This entry searches 12 crystals with the rock-salt structure for one with a density of 5.84 g/cm³, within 0.40 g/cm³. Candidates are calculated one by one with BLYP+D4 in the unnamed plane-wave code. For every candidate, the mean atomic mass is already known. It is listed below.

| candidate | mean atomic mass (u) |
|---|---|
| NiO | 37.3 |
| FeO | 35.9 |
| CoO | 37.5 |
| TaC | 96.5 |
| SnAs | 96.8 |
| SnSb | 120.2 |
| InTe | 121.2 |
| WC | 97.9 |
| MgS | 28.2 |
| InP | 72.9 |
| ScS | 38.5 |
| PbS | 119.6 |

Among crystals with the rock-salt structure, those with a higher mean atomic mass mostly have a higher density. The search uses this. CoO is calculated first. It gives 6.49 g/cm³. Too high. Next is a crystal with a lower mean atomic mass, MgS at 28.2 u. Result: 2.71 g/cm³. The last two results, joined by a straight line, point to a mean atomic mass of about 35.9 u. FeO, at 35.9 u, is the closest left. It gives 6.03 g/cm³. This is the crystal searched for. The search ends.